**Searching among crystals that contain lithium for a prescribed longitudinal speed of sound**

Among 14 crystals that contain lithium, a crystal with a longitudinal speed of sound of 5.105 km/s within 0.080 km/s is sought. The candidates are calculated one after another with SevenNet-0 in SevenNet 0.13.0.

As a starting point, the volume per atom of each candidate, as determined in earlier calculations, is shown below.

| candidate | structure | volume per atom (Å³) |
|---|---|---|
| LiLuRhSb | F-43m | 17.83 |
| Li2Ga2TeS3 | C2 | 22.64 |
| Li2CuAuO2 | Fmmm | 12.53 |
| LiYTi2O6 | Pmn2_1 | 11.13 |
| Li2Ga2S3O | Pc | 17.95 |
| Li2TaNbO6 | Amm2 | 14.67 |
| Li2Ta3NbAg2O12 | R3 | 11.99 |
| LiScBi2O7 | C2 | 14.08 |
| LiNbS2 | P-3m1 | 15.89 |
| NaLi7HfO6 | P1 | 9.76 |
| Li2V3MnO8 | R3m | 10.87 |
| LiScRhSb | F-43m | 16.81 |
| NaLi3Ta4O12 | R32 | 11.25 |
| LiCoIrSi | F-43m | 11.56 |

For crystals that contain lithium, it is known from earlier results that the longitudinal speed of sound is mostly lower where the volume per atom is larger. This relation served as a guide in the search.

The search is begun with Li2Ta3NbAg2O12, giving 4.720 km/s. The result lies below the target. Accordingly, Li2V3MnO8, whose volume per atom of 10.87 Å³ is smaller, is calculated next and gives 6.022 km/s. Linear estimation based on the previous two results points to a volume per atom of about 11.66 Å³. Accordingly, LiCoIrSi, with 11.56 Å³, is calculated next, giving 5.050 km/s. This crystal meets the target within the tolerance and is thus the one being looked for.